Value of biaxial strain in the (001) plane giving a required density for CoGe (C2/m)

Sought: the biaxial strain in the (001) plane at which CoGe (C2/m) has a density of 8.042 g/cm³, within 0.030 g/cm³. Calculated with PBE in GPAW. Calculations can be run at 0, +1.5, +3 and +4.5 % only.

At 0 % the result is 8.138 g/cm³. So far the result is too high, and because stretching a crystal usually lowers its density, the search moves to +3 %: 7.809 g/cm³.

A linear estimate through the last two results gives about +0.9 %. Nearest available is +1.5 %: 7.973 g/cm³. No available setting gives 8.042 g/cm³ within the tolerance. It falls between the results for 0 % and +1.5 %, and the closer of these is +1.5 %, with 7.973 g/cm³. Linear interpolation suggests about +0.9 %.